We looked for a crystal among 11 crystals of two elements whose cohesive energy is 3.6 eV/atom, within 0.1 eV/atom, calculating one candidate at a time using r2SCAN in VASP. The geometries used here come from an earlier relaxation with r2SCAN+D3(BJ), not with the method that produced the tabulated values.

The mean atomic mass of every candidate is already known and is listed below.

```
candidate  structure  mean atomic mass (u)
SO2             Aea2                 21.35
CO2           rutile                 14.67
SiO2       CdI2 type                 20.03
InSe             R3m                 96.90
GeS2        P4_2/nmc                 45.58
SiS2            Ibam                 30.74
CS2           rutile                 25.38
InS              R3m                 73.44
SiS2        P4_2/nmc                 30.74
SiS2       CdI2 type                 30.74
SiSe2      CdI2 type                 62.01
```

The choice is guided by earlier results for crystals of two elements. In these, crystals with a higher mean atomic mass mostly have a lower cohesive energy.

First in line is SiS2 (Ibam). Its cohesive energy is 4.3 eV/atom.

That is too high, so a crystal with a higher mean atomic mass comes next: SiSe2, with a mean atomic mass of 62.01 u. It gives 3.6 eV/atom.

That matches the target of 3.6 eV/atom, and the search ends with this crystal.